This section determines, by PBEsol calculations in GPAW 26.7.0, the pressure that brings the volume per atom of ZnCdTe2 (P3m1) to 28.9 Å³ within 0.2 Å³. Runs can be performed at 0, 1.5, 3 and 6 GPa, and at no other setting.

The first run, at 0 GPa, gives 30.7 Å³. It is known that pressure lowers the volume per atom. With the present value too high, the next run uses 1.5 GPa and gives 29.8 Å³. A straight line through the two most recent runs puts the target at roughly 3.0 GPa. The next run uses 3 GPa, the closest possible setting, and yields 29.0 Å³. The result lies within the tolerance, so the search ends here.